### Screening crystals of two elements for a chosen minimum direct gap

The search covers 12 crystals of two elements, looking for a minimum direct gap of 4.5 eV within 0.2 eV, and each candidate is calculated individually with revPBE+D3(BJ) in Quantum ESPRESSO. The table below lists the volume per atom for each candidate, taken from earlier calculations.

| candidate | structure | volume per atom (Å³) |
|---|---|---|
| ZnS | P6_3mc | 19.1 |
| CdSe | zinc blende | 28.3 |
| NaBr | rock salt | 25.7 |
| Bi2Se3 | R-3m | 27.4 |
| SrO | rock salt | 17.1 |
| AlN | wurtzite | 10.3 |
| BaO | rock salt | 21.5 |
| SiO2 | rutile | 7.8 |
| MgO | rock salt | 9.2 |
| GeO2 | rutile | 9.6 |
| CaO | rock salt | 13.6 |
| MgTe | wurtzite | 32.3 |

For crystals of two elements, earlier results show that the minimum direct gap is mostly smaller where the volume per atom is larger, so the search follows that trend.

The first candidate is SrO, and its minimum direct gap comes out at 3.5 eV.

The value falls short, so the next choice is CaO, whose volume per atom of 13.6 Å³ is smaller. Its result is 4.1 eV.

The last two results, joined by a straight line, suggest a volume per atom of about 11.3 Å³. That makes AlN the next choice, with 10.3 Å³, and it returns 4.4 eV.

This crystal fits the requirement, so no further candidates need to be checked.